## Finding the biaxial strain in the (001) plane that gives Ga2Cu (P4/mmm) a desired volume per atom

At which biaxial strain in the (001) plane does the volume per atom of Ga2Cu (P4/mmm) come to 14.98 Å³, within 0.02 Å³? We settle this by calculations with r2SCAN in GPAW. Calculations are available only at the following settings: -2.25, -1.5, -0.75 and 0 %.

Starting at 0 %, the result is 15.29 Å³. With the result too high, we can rely on a simple physical fact: stretching a crystal usually gives it more volume. The setting that this suggests next is -0.75 %, and it gives 15.13 Å³. Following a straight line through the previous two results leads to about -1.45 %, so the next run is at -1.5 %. It gives 14.97 Å³. Since this agrees with 14.98 Å³ within the tolerance, the search is complete after three runs.

The table below lists every run described above, in the order in which it was carried out.

```json
[
  {"strain (%)": 0, "volume per atom (Å³)": 15.29},
  {"strain (%)": -0.75, "volume per atom (Å³)": 15.13},
  {"strain (%)": -1.5, "volume per atom (Å³)": 14.97}
]
```